## Finding the pressure at which BeTe (NiAs type) reaches a given mean nearest-neighbour distance

At what pressure does the mean nearest-neighbour distance of BeTe (NiAs type) reach 2.69 Å, within 0.01 Å? To be settled by r2SCAN calculations in VASP 6.6.1. We are restricted to 0, 5, 10 and 20 GPa. Any other setting cannot be run.

First run at 5 GPa: 2.63 Å.

0 GPa next, because the value is too low and pressure usually brings the atoms closer together. Result: 2.69 Å. This is close enough to 2.69 Å, so the search ends here, after two runs.